### Screening crystals that contain nitrogen for a target band gap

Target: a band gap of 1.42 eV within 0.09 eV, among 11 crystals that contain nitrogen. Each candidate is calculated in turn with HSE06@PBE in GPAW 26.7.0. Structures were relaxed beforehand with r2SCAN. Already known mean atomic mass per candidate:

| candidate | structure | mean atomic mass (u) |
|---|---|---|
| Ga4N3F3 | Cm | 38 |
| NbN | I4_1md | 53 |
| B6AsN5 | Cm | 17 |
| AgNO3 | R-3c | 34 |
| Ta3NbN4 | C2 | 86 |
| GaN | zinc blende | 42 |
| Zn4SiGeSn2N8 | P1 | 44 |
| MgInSiN3 | Cc | 35 |
| Ba2BrN | R-3m | 92 |
| Si3Sn3N8 | R3 | 39 |
| Sn3N4 | P31c | 59 |

Previous results for crystals that contain nitrogen mostly pair a higher mean atomic mass with a smaller band gap, and candidates are chosen accordingly.

First candidate: Ta3NbN4, 0.91 eV. Since the target is undershot, the next candidate is Sn3N4, whose mean atomic mass is lower at 59 u, and it returns 1.42 eV. Close enough to 1.42 eV, so this is the crystal sought.